I sought, among 12 films with (100) faces, a crystal with an electron affinity of 4.747 eV within 0.080 eV. The electron affinity was computed with RPBE in SIESTA 5.4.2, one candidate at a time. The atomic positions and cell shapes are those obtained by an earlier relaxation with PBE.

Earlier calculations provide the band gap of every candidate, and I collect them here.

```
candidate      crystal structure    film  band gap (eV)
Al4GaAs5(100)               Imm2   8.1 Å            1.3
Ga2InAs3(100)              I-4m2   4.2 Å            1.4
AlGaS3(100)                 C2/m  22.7 Å            1.4
YTaO4(100)                  P2_1  10.3 Å            3.1
SiO2(100)                 C222_1   4.4 Å            5.5
ZrO2(100)                 Pca2_1  13.3 Å            3.6
In5AsP4(100)                Imm2   4.2 Å            1.9
Ga3As2N(100)               I-4m2   3.8 Å            0.3
SnSiO4(100)               Pmn2_1   7.5 Å            0.4
Al5As4P(100)                Imm2   6.0 Å            0.3
AlGa4P5(100)               I-4m2   7.8 Å            1.4
KMgAs(100)                P4/nmm   4.6 Å            1.5
```

For films with (100) faces, previous results indicate that the electron affinity is mostly smaller when the band gap is larger. This tells me which candidate to take next.

A first calculation, for SnSiO4(100), gives 5.806 eV.

The result is above the target. Moving to a larger band gap, I took KMgAs(100), at 1.5 eV, which gives 0.775 eV.

Since the value falls short of the target, the next candidate should have a smaller band gap. I chose Al4GaAs5(100) (1.3 eV) and obtained 3.843 eV.

The search therefore ends without a match. Taken together with the rule I followed in choosing candidates, the results so far place the wanted crystal at a band gap between 0.4 eV and 1.3 eV, yet none of the candidates I have not tried falls in that interval. The nearest result came from Al4GaAs5(100), at 3.843 eV.